**Solving for the pressure at which Si5Ge2C5 (P3m1) reaches a target lattice parameter c**

The pressure is varied for Si5Ge2C5 (P3m1). The aim is a lattice parameter c of 19.4530 Å, with a tolerance of 0.0200 Å. VASP 6.6.1 computes each run with r2SCAN+rVV10. The available settings are 0, 0.5, 1 and 2 GPa. No others can be used.

We start at 0 GPa. The result is 19.6286 Å. The value so far is too high. We know that pressure usually shortens the lattice parameters. The next setting is therefore 1 GPa. It gives 19.4641 Å. This is close enough. The search is complete after two runs.